Candidates from crystals of four elements with a prescribed band gap

This section describes a search among 12 crystals of four elements for a band gap of 7.29 eV (tolerance 0.20 eV). Candidates were calculated sequentially with CAM-B3LYP in VASP 6.6.1. Structural relaxation had been carried out with HSE06 before the present calculations. The mean atomic mass of each candidate is already known and is listed below.

```
candidate,mean atomic mass (u)
RbK2Nb3O9 (P3m1),39.1
Na4P3C4N (Amm2),20.6
Rb2KNb3O9 (P3m1),42.2
Mg2CdHg2Te5 (I-4m2),120.0
Mg2CdHg2Te5 (C222_1),120.0
Mg2CdHg2Te5 (C222),120.0
MgIn2SnAs4 (I-4),84.0
Na4P3C4N (Fmm2),20.6
Mg2CdHg2Te5 (Imm2),120.0
Ba2TaBiO6 (C2/m),76.1
MgIn2SnAs4 (P1),84.0
Zr2HfTiS8 (C222),55.4
```

For crystals of four elements, earlier calculations indicate that the band gap is mostly smaller where the mean atomic mass is higher. This relation informed the order in which candidates were examined.

Starting with Mg2CdHg2Te5 (C222_1), the calculated band gap is 3.93 eV. Being below the target, this result points to a lower mean atomic mass. Rb2KNb3O9, with 42.2 u, was therefore calculated next and gives 7.28 eV. Its value matches the target of 7.29 eV within the tolerance, so this is the crystal being looked for.